Which of 15 crystals that contain tungsten reaches a density of states near the Fermi level of 0.637 states/eV per atom, within 0.020 states/eV per atom? To answer this, the density of states near the Fermi level is calculated with LDA in PySCF, one candidate after another. The crystal structures used in these calculations had previously been relaxed with PBE+D3(BJ). Already known for each candidate is the mean atomic mass, which the following table lists.

```
candidate,structure,mean atomic mass (u)
NbWTe2Se2,P3m1,114.98
TaWSe3S,P3m1,105.63
WPI,P-6m2,113.90
VWSe2S2,P-6m2,76.14
W2Se,P4/nmm,148.88
ReWS4,P-6m2,83.05
ReWSe4,P-6m2,114.32
TaWSe4,P-6m2,113.45
WMoP2Br2,P-6m2,83.59
NbWS4,P-6m2,67.50
TaWS4,P-6m2,82.17
WS2,CdI2 type,82.65
TaWTe2Se2,P-6m2,129.66
WPBr,P-6m2,98.24
WPCl,P-6m2,83.42
```

Among crystals that contain tungsten, a higher mean atomic mass has mostly gone together with a higher density of states near the Fermi level in earlier results, which provides a guide for the search.

The search begins with WMoP2Br2, whose density of states near the Fermi level comes out as 0.892 states/eV per atom. Because the value exceeds the target, VWSe2S2 is tried next, since its mean atomic mass of 76.14 u is lower. It returns 0.321 states/eV per atom. A straight line through the last two results puts the target at a mean atomic mass of about 80.26 u. Among the remaining candidates, TaWS4 comes nearest, with 82.17 u, and it gives 0.378 states/eV per atom. Since this is too low, a crystal with a higher mean atomic mass is taken next: WPCl, with a mean atomic mass of 83.42 u, which gives 0.624 states/eV per atom. This crystal thus meets the target of 0.637 states/eV per atom, which concludes the search.